Out of 12 crystals of space group C2/m, we want the one with an effective hole mass of 1.26 mₑ, within 0.03 mₑ. Candidates are calculated in turn with LDA, using CP2K.

The table shows the band gap of every candidate, taken from earlier calculations.

```
candidate   band gap (eV)
CaMg2Hg3O6           2.01
Y5InN6               0.73
Mg2ZnCl6             4.43
Na2In3AgS6           0.60
Ca6AsP2I3            1.40
MnI2                 1.18
MoSeS                0.73
CdSnI2Br2            1.63
YAl2GaN4             1.72
GaAlN2               1.70
AlPN2                1.12
Ge3SnO8              1.57
```

The choice follows a trend seen for crystals of space group C2/m. Earlier results show that a larger band gap mostly comes with a larger effective hole mass.

The first calculation, for Ca6AsP2I3, gives an effective hole mass of 0.58 mₑ.

Too low. We move to a larger band gap and take Mg2ZnCl6, with 4.43 eV, which gives 1.26 mₑ.

That is close enough to 1.26 mₑ. This crystal is the answer, and the search took two runs.